## Finding the biaxial strain in the (001) plane that gives Ga2AsP (P-4m2) a desired band gap

At which biaxial strain in the (001) plane does the band gap of Ga2AsP (P-4m2) come to 0.693 eV, within 0.007 eV? We settle this by calculations with PBE in VASP 6.6.1. Calculations are available only at the following settings: -0.5, 0, +0.5 and +1 %.

The search opens with a run at 0 %, which gives 0.806 eV. Being above the target, this result calls for a second run to find the trend. At +1 % we obtain 0.690 eV. This is within the tolerance, so +1 %, with 0.690 eV, answers the question after two runs. Exactly 0.693 eV would correspond, by interpolation between the runs, to about +0.974 %.